Locating a crystal with a specified volume per atom among crystals that contain arsenic

This search aimed to find, among 12 crystals that contain arsenic, one whose volume per atom came within 0.40 Å³ of 25.32 Å³. Each candidate was calculated in turn with r2SCAN+D3(BJ)-ATM using the unnamed code. The search made use of the mean atomic mass, known for every candidate, as listed in the following table.

```
candidate     structure  mean atomic mass (u)
In5SbAs4           Imm2                   100
In2AsP           Pmn2_1                    84
Ca3Ag3AsP2        P-62m                    65
GaIn3SbAs3         Amm2                    95
GaInBiAs            R3m                   117
TaWMo2As4          Pmm2                   107
In3Sb2As           P3m1                   110
Ca3Ag3As2P          P-6                    69
BaCd2As2          P-3m1                   102
Al3InBAs5           R3m                    58
Al3InAs4          P-43m                    62
Al2In2SbAsP2       Pmm2                    68
```

The choice was guided by earlier results for crystals that contain arsenic, in which a higher mean atomic mass mostly went with a larger volume per atom. First, Al3InAs4 was calculated, with a result of 23.87 Å³. To bring the value up, the search moved to a higher mean atomic mass: Al2In2SbAsP2, with 68 u, gave 25.38 Å³. This crystal therefore matched the target of 25.32 Å³, and the search was complete after two runs.